## Tuning the strain normal to the plane of Ti5Mo2C3N4 (Imm2) by biaxial strain in the (100) plane

This search finds the biaxial strain in the (100) plane that brings the strain normal to the plane of Ti5Mo2C3N4 (Imm2) to 2.299 %, with a tolerance of 0.200 %. All runs were done with PET-OMAD-S in UPET. For this question, the choice is limited to -3, -1.5, +1.5 and +3 %, since those are the only settings at which runs are possible.

A first calculation at -1.5 % returns 1.148 %. At this point the result is too low. It is known that a crystal that is stretched in a plane usually gets thinner across it. Following that, the next run uses -3 %, and the value there is 2.320 %. This falls inside the tolerance, so no further runs are needed. In total the search took two runs. Exactly 2.299 % corresponds, by interpolation between the runs, to about -2.97 %.